Question: which of 10 crystals that contain vanadium has a Fermi velocity of 3.5 ×10⁵ m/s, within 0.1 ×10⁵ m/s? The Fermi velocity is calculated with rVV10 in VASP 6.6.1, one candidate at a time. Values of the volume per atom from earlier calculations are given for each candidate in the table below.

```
candidate  structure  volume per atom (Å³)
HfVP2           Imm2                16.175
NbV        CsCl type                16.114
HfV          WC type                18.745
VMn          WC type                12.591
VCrP2           Imm2                13.082
HfVN2            R3m                13.193
NbVP2           Imm2                15.125
TiV          WC type                15.572
VC         rock salt                 9.171
TaVP2           Imm2                15.011
```

For crystals that contain vanadium, earlier results indicate that the Fermi velocity is mostly lower when the volume per atom is larger. This is used to select candidates. Starting with HfVN2 gives 2.5 ×10⁵ m/s. This is too low, so a crystal with a smaller volume per atom is next: VC, with a volume per atom of 9.171 Å³. It gives 4.4 ×10⁵ m/s. The result is too high. VMn, with a larger volume per atom of 12.591 Å³, follows and gives 2.6 ×10⁵ m/s. Search ended without a match. From the results obtained and the search rule, the wanted crystal should have a volume per atom between 9.171 Å³ and 12.591 Å³. No untried candidate falls in this interval. Closest result: VMn, with 2.6 ×10⁵ m/s.